The goal is a maximum zone-centre phonon frequency without LO shift of 532.16 cm⁻¹, within 30.00 cm⁻¹, and the candidates are 12 crystals that contain titanium. Calculations with MACE-MPA-0 in MACE are done for one candidate at a time. The following table gives the volume per atom of the candidates, based on earlier calculations.

```
candidate    structure  volume per atom (Å³)
TiMoN              R3m                12.026
TiAl3Co2         P-3m1                13.681
Zr2Hf3TiN6        C2/m                11.586
NaHfTiBiO6       F-43m                12.828
TiNi3Ru3Mo        P4mm                13.232
Ti2NiIrSi2      Pmn2_1                14.054
TiSi2CO8            C2                12.781
Ti2AlCo         P4/mmm                14.419
HfTi2NbO8           Pm                11.700
Ti12TlSnPb2      P-6m2                18.406
TiTa2NbN4         P2/m                10.558
Ti3Pd2PtGe3       Amm2                15.803
```

Earlier results for crystals that contain titanium show that those with a larger volume per atom mostly have a lower maximum zone-centre phonon frequency without LO shift. This guides the choice of candidates.

Starting with TiNi3Ru3Mo, the calculated maximum zone-centre phonon frequency without LO shift is 200.94 cm⁻¹. This is too low, so the next candidate has a smaller volume per atom: TiTa2NbN4, whose volume per atom is 10.558 Å³. It gives 544.44 cm⁻¹. The result lies within the tolerance, which makes this the crystal the search set out to find.